Determination of the biaxial strain in the (001) plane at which ScAl2InO6 (P2_1/c) attains a prescribed band gap

The following question is considered: at which biaxial strain in the (001) plane is a band gap of 1.77 eV obtained for ScAl2InO6 (P2_1/c), within 0.01 eV? It is answered by calculations with PBE in CP2K. The settings open to calculation are restricted to -1, -0.5, 0, +0.5 and +1 %.

A value of 1.89 eV results from the first run, at 0 %. The value obtained is too high. To establish which way to go, a further run is carried out at −1 %, which yields 2.01 eV. If the last two runs are joined by a straight line, the target is reached at about +1.00 %. The nearest setting that can be used is +1 %, where the value is 1.77 eV. The tolerance is thereby met, and no further runs are needed.